# Setting the mean nearest-neighbour distance of ScAlN2 (P4/mmm) by variation of pressure

The aim is to find the pressure that brings the mean nearest-neighbour distance of ScAlN2 (P4/mmm) to 2.154 Å, within a tolerance of 0.001 Å. The calculations are carried out with PBE in CP2K. It should be recorded that runs were possible at 0, 3, 6 and 9 GPa and at no other settings.

A first calculation was made at 0 GPa. It gave 2.164 Å. It is known that pressure usually brings the atoms closer together. As the present value is too high, the search moved to 3 GPa, which gave 2.154 Å. This result falls within the accepted tolerance around the target of 2.154 Å. No further setting was tested.